The biaxial strain in the (001) plane at which LaMg7 (P4/mmm) has an in-plane stress of 0.26 GPa (tolerance 0.03 GPa) is determined from a series of SevenNet-l3i5 calculations with SevenNet. Calculations are available only at -2, -1, +1 and +2 %.

Starting at -1 %, the value obtained is -0.16 GPa. The result is too low. The next setting, +1 %, was taken on the side indicated by the fact that more stretching needs more tensile stress. It gave 0.14 GPa. The straight line through the previous two results meets the target at roughly +1.8 %, so the next run is at +2 %, the closest setting available. It gives 0.25 GPa. The deviation from the target 0.26 GPa is within the tolerance, so the search stops here.